The task is to find, among 10 crystals that contain oxygen, one with an effective electron mass of 0.68 mₑ ± 0.05 mₑ. The candidates are calculated one after another with vdW-DF-C09 in SIESTA 5.4.2. Structural relaxation preceded the calculations and was done with r2SCAN.

The minimum direct gap of each candidate is known from earlier calculations and is listed below.

| candidate | structure | minimum direct gap (eV) |
|---|---|---|
| BaZrAl2O6 | R32 | 3.041 |
| Ba2Ti3PbO9 | P-3m1 | 2.049 |
| ScTaSn2O6 | Fm-3m | 1.839 |
| Ta2O5 | Pmm2 | 2.589 |
| Zr3HfO8 | Pmmm | 3.474 |
| SrZrAl2O6 | R32 | 3.463 |
| Sr2HfTiO6 | P4/mmm | 2.147 |
| BaCaTi2O6 | Amm2 | 2.391 |
| LaTaSn2O6 | Fm-3m | 1.230 |
| SiGe2SnO8 | Imm2 | 1.655 |

The choice is guided by a trend seen in earlier results for crystals that contain oxygen: where the minimum direct gap is larger, the effective electron mass is mostly larger. First, Zr3HfO8 is calculated, with an effective electron mass of 0.77 mₑ. This is too high, so a crystal with a smaller minimum direct gap is taken next: SrZrAl2O6, with 3.463 eV. It gives 1.42 mₑ. The rule of thumb fails for SrZrAl2O6, whose result moved away from the target. The minimum direct gap is a guide, not a complete description, and further candidates are needed. A candidate with a smaller minimum direct gap should bring the value down. The next one is Sr2HfTiO6, whose minimum direct gap is 2.147 eV, and it gives 0.61 mₑ. A linear estimate places the target near a minimum direct gap of 2.261 eV. The next candidate is BaCaTi2O6 (2.391 eV), the closest of those remaining, with a result of 0.66 mₑ. The search ends here after four runs: this crystal meets the target.